Which pressure brings the volume per atom of ReMoTe4 (P-6m2) to 23.99 Å³, give or take 0.10 Å³? The answer comes from PBE+D3(BJ) calculations in GPAW 26.7.0. Results are available for 0, 1.5, 3 and 4.5 GPa, and nowhere in between.

At 4.5 GPa, the starting run gives 21.91 Å³. It is known that pressure lowers the volume per atom. With the current value too low, the next setting is 3 GPa, and it gives 22.44 Å³.

The change went the right way and fell short, so the search continues to 1.5 GPa, where the result is 23.11 Å³. The last two runs, joined by a straight line, point to about −0.5 GPa. The nearest setting available is 0 GPa, and it gives 23.99 Å³. That result is close enough to 23.99 Å³, and the search stops after four runs.